# Searching crystals of space group P4/mmm for a wanted Young's modulus

Using MACE 0.3.16 with MACE-MPA-0, candidates from 11 crystals of space group P4/mmm are calculated one by one until the Young's modulus matches 123 GPa within 5 GPa. From earlier calculations, the volume per atom is already known for each candidate:

```
candidate    volume per atom (Å³)
TiPbSO2                    15.652
CoRuSi2                    11.622
MoTe3O12                   13.968
Cd2Sn2Te3Se                29.444
Al2RhRu                    13.550
CuAgPt2                    15.250
MgZn3O4                    10.073
Ni2AuSn                    14.845
Sr2TaAlO6                  12.447
Nd2TiAlO6                  11.542
CaMgTi2P4                  18.024
```

To pick the next candidate, we use a trend seen in earlier results for crystals of space group P4/mmm: a larger volume per atom mostly comes with a lower Young's modulus.

We start with MoTe3O12. Its Young's modulus comes out as 243 GPa. Too high. A larger volume per atom is needed, so CaMgTi2P4 (18.024 Å³) is next, giving 120 GPa. The search among the candidates therefore ends with this crystal, whose result lies within the tolerance.